# Search over the pressure for a target band gap of ZnO (wurtzite)

The aim of this part was to find the pressure at which the band gap of ZnO (wurtzite) reached 0.923 eV, within 0.005 eV. To answer this, calculations were run with PBE in FLEUR MaX-R8.1. Before these calculations, all structures had been relaxed with PBEsol. Calculations could be done only for the settings 0, 4, 8 and 12 GPa, and no values between or beyond these were available.

The search began at 0 GPa, with a result of 0.824 eV.
Since the first run had been at the end of the available settings and its value was too low, the remaining candidates all lay on one side. Running 8 GPa next gave 0.895 eV.
From a straight line through the two most recent runs, the target lay at about 11.2 GPa. The next run was made at 12 GPa, the nearest available setting, and gave 0.925 eV.
This was within the tolerance of the target, so the search ended.